A target density of states near the Fermi level of 1.182 states/eV per atom for VHI (P6_3/mmc), within 0.010 states/eV per atom, is approached by varying the pressure, with each run computed using PBEsol in SIESTA 5.4.2. Prior to these calculations, all structures were relaxed with PBE. The search was confined to the discrete settings 0, 2, 4 and 8 GPa.

At 0 GPa, a value of 1.244 states/eV per atom is obtained. The value from the first run at an extreme setting was found to be too high, which left settings on one side only. 4 GPa was taken next and gave 1.118 states/eV per atom. The target is estimated at roughly 2.0 GPa by a straight line through the last two points. The calculation is performed at the nearest available setting, 2 GPa, giving 1.175 states/eV per atom. This result is within the tolerance, so the search was concluded.